### Finding the strain along [100] under uniaxial stress that gives BaPb3O4 (I4mm) a chosen mean nearest-neighbour distance

At what strain along [100] under uniaxial stress does the mean nearest-neighbour distance of BaPb3O4 (I4mm) come to 2.3351 Å, within 0.0006 Å? I answered this with r2SCAN calculations in the unnamed plane-wave code. The calculations were limited to the settings -0.75, 0, +0.75 and +1.5 %. Any answer therefore refers to one of these values rather than to a point in between.

I started at +0.75 %, which gives 2.3428 Å. It is known that stretching a crystal usually moves its atoms apart. As the result up to this point was too high, this pointed towards -0.75 %, which gave 2.3350 Å. As this falls within the tolerance, no further runs were needed.